The lattice parameter c of Ni3Cu3Sn2 (R-3m) as a function of pressure

This section follows a search for the pressure at which the lattice parameter c of Ni3Cu3Sn2 (R-3m) equals 20.87 Å within 0.05 Å, using PBE in the unnamed code. The calculations can only be run at the following settings: 0, 5, 10 and 15 GPa.

Our first run is at 10 GPa. It gives 20.51 Å. As pressure usually shortens the lattice parameters, and the present value is too low, the search moves towards 5 GPa. With this setting we obtain 20.72 Å. A linear estimate based on the last two runs places the target at roughly 1.4 GPa. At 0 GPa, the closest setting we can use, the result is 20.97 Å. The search therefore ends without a setting that reaches the target within the tolerance. The results for 0 GPa and 5 GPa, which sit next to each other in the range, bracket the target of 20.87 Å, but both lie outside the tolerance. The best we can report is 0 GPa, with 20.97 Å, and a linear interpolation places the target at roughly 2.0 GPa.